The task is to bring the mean nearest-neighbour distance of HgS (zinc blende) to 2.4612 Å, within 0.0030 Å, by changing the thickness of a film with (110) faces. Each run is a PBEsol calculation in VASP. Only a fixed set of settings can be used. These are 4.2, 10.4, 16.6 and 22.9 Å.

We start at 16.6 Å. The result is 2.5002 Å. This lies above the target. A second run at 10.4 Å shows the direction. It gives 2.4993 Å. The step helped, but too little. A run further on, at 4.2 Å, gives 2.4604 Å. That is within the tolerance, so the search stops here.

All runs described above are listed here in order.

```
thickness (Å)  mean nearest-neighbour distance (Å)
16.6                                        2.5002
10.4                                        2.4993
4.2                                         2.4604
```